The maximum zone-centre phonon frequency without LO shift across crystals of space group R3m and the search for a target value

Using PET-OMAD-S in UPET, we calculate the maximum zone-centre phonon frequency without LO shift of 11 crystals of space group R3m one by one until one reaches 522.56 cm⁻¹ within 20.00 cm⁻¹.

Each candidate comes with a known mean atomic mass, listed below.

| candidate | mean atomic mass (u) |
|---|---|
| Hg5Te3Se2 | 154 |
| InAg3Au | 127 |
| Zn3CdHgS5 | 67 |
| B5SbAsP3 | 34 |
| Ga5As2P2N | 57 |
| Ga2SbAs | 84 |
| TaGaGeC | 84 |
| Hg5Te2Se3 | 150 |
| Zn3Pb2SeS4 | 82 |
| Ga2In3N5 | 55 |
| GeSn2C | 81 |

Among crystals of space group R3m, a higher mean atomic mass mostly goes with a lower maximum zone-centre phonon frequency without LO shift, according to earlier results. The search uses this to pick the next candidate.

The search starts with B5SbAsP3 and yields 774.15 cm⁻¹. Since the value lies above the target, we choose a higher mean atomic mass and calculate GeSn2C (81 u), which gives 519.43 cm⁻¹. With this result the search finds its crystal and stops after two runs.